**Tuning the density of states near the Fermi level of VCoSi (Pnma) through the biaxial strain in the (100) plane**

To find the biaxial strain in the (100) plane at which VCoSi (Pnma) attains a density of states near the Fermi level of 0.801 states/eV per atom, within 0.005 states/eV per atom, we performed a series of RPBE calculations with GPAW 26.7.0. The crystal structures used in these calculations had been relaxed beforehand with PBE. Since runs are possible only at -3, -2, -1 and 0 %, the answer is restricted to these values.

At −3 %, the initial run gives 0.693 states/eV per atom. The opening run used an extreme setting and fell short of the target. This left settings on only one side to test, so −2 % was tried next and yielded 0.722 states/eV per atom. The straight line defined by the last two results crosses the target at approximately +0.7 %, so the next run was made at 0 %, the nearest available setting. It yields 0.798 states/eV per atom. The result is thus within the tolerance, and the search concluded after three runs in total.

A complete record of the runs discussed above is given in the table that follows, in the order of their execution.

```
strain (%)  DOS within 0.4 eV of the Fermi level (states/eV per atom)
−3                                                              0.693
−2                                                              0.722
0                                                               0.798
```